Finding the biaxial strain in the (0001) plane that gives Al4CoNi2Ru (R-3m) the wanted in-plane stress

The question for Al4CoNi2Ru (R-3m) is which biaxial strain in the (0001) plane puts its in-plane stress at −6.32 GPa, allowing 0.60 GPa either way. We find out with PET-OMat-S calculations in UPET. Only the settings -1.6, -0.8, +0.8 and +1.6 % were available for the calculations.

At +1.6 %, the first calculation gives 5.46 GPa. The value so far is too high. Since more stretching needs more tensile stress, the next setting should lie on the side that corrects this, so we try −0.8 %, which gives −2.99 GPa. From the last two runs, a linear estimate gives about −1.75 %. We take the nearest available setting, −1.6 %, and obtain −6.14 GPa. Since the result now agrees with the target within the tolerance, no further runs are needed.